The question is which of 13 oxygen-doped crystals has a substitution energy of -2.524 eV, within 0.070 eV. The substitution energy is calculated with MACE-MPA-0+D3(BJ) in MACE 0.3.16, one candidate at a time.

Below is the distance to the site's neighbours of each candidate, taken from earlier calculations.

\begin{tabular}{lrrr}
\hline
candidate & crystal structure & defect & mean distance to neighbours (Å) \\
\hline
InAlN2 & P3m1 & O-doped, cell of 36 atoms & 2.110 \\
TiSi5N8 & Pm & O-doped, cell of 28 atoms & 1.821 \\
SiS2 & Ibam & O-doped, cell of 36 atoms & 1.692 \\
AlGa5As2N4 & P3m1 & O-doped, cell of 36 atoms & 2.115 \\
In3P2N & Pm & O-doped, cell of 24 atoms & 2.321 \\
Sc5InN6 & P2/m & O-doped, cell of 24 atoms & 2.276 \\
Si3N4 & P6\_3/m & O-doped, cell of 28 atoms & 1.805 \\
Y3AlN4 & R-3m & O-doped, cell of 32 atoms & 2.420 \\
Cu2ZnSnSe4 & I-42m & O-doped, cell of 32 atoms & 2.071 \\
AlN & wurtzite & O-doped, cell of 48 atoms & 1.964 \\
GaN & zinc blende & O-doped, cell of 32 atoms & 2.049 \\
Sc3AlN4 & I4/mmm & O-doped, cell of 32 atoms & 2.233 \\
Sc5AlN6 & P2/m & O-doped, cell of 24 atoms & 2.241 \\
\hline
\end{tabular}

Earlier results for oxygen-doped crystals show that those with a larger distance to the site's neighbours mostly have a lower substitution energy. I used this to choose the candidates.

The search begins with O-doped SiS2, whose substitution energy is -2.394 eV.

Above the target. O-doped Si3N4 has a larger distance to the site's neighbours, 1.805 Å, and gives -1.858 eV.

Contrary to expectation from distance to the site's neighbours, the result for O-doped Si3N4 lies further from the target. The search continues with another candidate. Since the value is too high, the next choice is O-doped AlN, whose distance to the site's neighbours is larger at 1.964 Å. The result is -1.906 eV.

The result is above the target, so I took O-doped AlGa5As2N4, with a larger distance to the site's neighbours of 2.115 Å. It gives -1.633 eV.

Against the rule of thumb, O-doped AlGa5As2N4 moved the value away from the target. The distance to the site's neighbours evidently does not decide alone. I continued from there. Since the value is too high, the next choice is O-doped In3P2N, whose distance to the site's neighbours is larger at 2.321 Å. The result is -2.487 eV.

This is the crystal in question. The search is finished after five runs.